The goal is a volume per atom of 10.45 Å³, within 0.02 Å³, for ZrTi3N4 (Cmmm), and the setting we vary is the biaxial strain in the (001) plane. All runs use PET-MAD-S 1.6 in UPET. Runs are only possible at the following settings: -1.6, -0.8, 0, +0.8 and +1.6 %.

Starting from 0 %, the result is 10.23 Å³. Our current value is too low. Physics points the way here: stretching a crystal usually gives it more volume. Following that, we moved to +0.8 % and obtained 10.33 Å³.

A straight line through the last two runs reaches the target at about +1.76 %. The nearest available setting is +1.6 %, and it gives 10.44 Å³. This meets the tolerance, and the search is finished.